**A crystal among films with (110) faces with the target band gap**

The question was which of these 10 films with (110) faces reaches a band gap of 0.687 eV, give or take 0.100 eV. I worked through them one by one with PBEsol in the unnamed code.

Earlier calculations give the mean nearest-neighbour distance for each candidate, as follows:

| candidate | crystal structure | film | mean nearest-neighbour distance (Å) |
|---|---|---|---|
| GaInP2(110) | Pmn2_1 | 7.1 Å | 2.41 |
| TiO2(110) | Pbcn | 10.5 Å | 1.85 |
| Mg2C(110) | antifluorite | 15.3 Å | 2.30 |
| Zn2NiCu(110) | Pmmm | 10.4 Å | 2.49 |
| Al6Rh5Ru5Ge4(110) | – | 10 Å, Ge at the surface | 2.55 |
| AlP(110) | zinc blende | 15.5 Å | 2.35 |
| Ni(110) | fcc | 8.6 Å | 2.38 |
| MgF2(110) | rutile | 9.8 Å | 1.95 |
| LaSO(110) | Cmce | 10.7 Å | 2.21 |
| MnCoRhSi(110) | – | 8 Å, Rh at the surface | 2.39 |

The choice was guided by earlier results on films with (110) faces: those with a larger mean nearest-neighbour distance mostly have a smaller band gap. I started with Zn2NiCu(110), whose band gap came out at 0.000 eV. Too low. Next I took MnCoRhSi(110), whose mean nearest-neighbour distance is smaller (2.39 Å), and got 0.000 eV. As the last result was too low, the search moved to a smaller mean nearest-neighbour distance and took Mg2C(110) (2.30 Å), giving 0.644 eV. So this one fits, and I did not need to look further.